**Setting the maximum zone-centre phonon frequency without LO shift of MgCl2 (R-3m) by biaxial strain in the (0001) plane**

We need the biaxial strain in the (0001) plane that brings the maximum zone-centre phonon frequency without LO shift of MgCl2 (R-3m) to 328 cm⁻¹, within 1 cm⁻¹. Runs are made with PBE+D3(BJ) in Quantum ESPRESSO. Runs are possible at 0, +1, +2 and +3 % only.

The first run is at +3 %. It gives 319 cm⁻¹. The first run used a setting at the end of the range. Its result was too low. Only settings on one side remain. The next run uses +2 %. It gives 328 cm⁻¹. The result is close enough to 328 cm⁻¹. The search ends here, after two runs.